For Si (R-3), the transverse strain depends on the strain along [0001] under uniaxial stress. This search finds the strain along [0001] under uniaxial stress that gives a transverse strain of -0.09 %, within 0.02 %. The calculations are done with PBE in GPAW. Runs are possible only at the following settings: -1, -0.5, +0.5 and +1 %.

At -0.5 %, the first run gives 0.09 %. The value so far is too high. Since a crystal that is stretched in one direction usually shrinks across it, the next setting is taken from the side this points to. That setting is +1 %. It gives -0.18 %. The last two results define a straight line. This line meets the target at about +0.50 %. The next run uses the nearest setting, +0.5 %, and gives -0.09 %. The result matches the target of -0.09 % within the tolerance. No further runs are needed.